## Selecting from crystals that contain oxygen by band gap

The target is a band gap of 5.578 eV, with a tolerance of 0.200 eV. We compute candidates from 10 crystals that contain oxygen one after the other, using SG4 in VASP.

Each candidate comes with a known mean atomic mass, as listed here:

```
candidate          structure  mean atomic mass (u)
Mg2GeO4                I-42d                    26
BaSnO3      cubic perovskite                    61
BaPbO3      cubic perovskite                    79
SiO2                  P6_222                    20
SnO2                  P6_222                    50
ZrTiO4                 I-4m2                    34
Ba2GaIn3O8                P3                    58
LaAlO3                  R-3c                    43
BaGeO3      cubic perovskite                    52
CoPtO2                  R-3m                    72
```

Among crystals that contain oxygen, a higher mean atomic mass has mostly gone together with a smaller band gap in earlier results, and the search makes use of this. The search opens with ZrTiO4. Its band gap is 2.241 eV. Too low. Next comes SiO2, with a lower mean atomic mass of 20 u. We obtain 5.698 eV. This crystal is the one the search looks for, and the search ends after two runs.